### A target volume per atom among crystals of space group R3m

The task is to find, among 15 crystals of space group R3m, a crystal with a volume per atom of 26.9 Å³, to within 0.8 Å³. Each candidate is calculated separately with PET-OMat-S in UPET 0.3.1.

The following table gives the known mean atomic mass for each candidate.

| candidate | mean atomic mass (u) |
|---|---|
| InGaZnO4 | 45 |
| CdPb4Te4S | 148 |
| ZrHfN2 | 74 |
| Zn5Hg2Te6S | 109 |
| TaVC2 | 64 |
| Zn5Te2S3 | 68 |
| CuSbSe2 | 86 |
| Mg5Te2S3 | 47 |
| Fe3CoN | 48 |
| ZrSiGe2 | 66 |
| ZrHf2V2O10 | 47 |
| VInGeC | 63 |
| BiAs | 142 |
| Ta3VMoC5 | 75 |
| GaInBiP | 106 |

Within crystals of space group R3m, earlier results show that the volume per atom is mostly larger when the mean atomic mass is higher. Candidates are chosen with this in mind.

1. We start with BiAs and obtain a volume per atom of 28.9 Å³.
2. The value is too high. Zn5Hg2Te6S, with a lower mean atomic mass of 109 u, comes next and gives 30.2 Å³.
3. The result for Zn5Hg2Te6S moved away from the target, against the rule of thumb. The mean atomic mass is therefore not all that counts, and the search goes on. We need a lower value and therefore a lower mean atomic mass. The next candidate, CuSbSe2 (86 u), yields 26.6 Å³.

This crystal meets the target of 26.9 Å³, and the search stops here.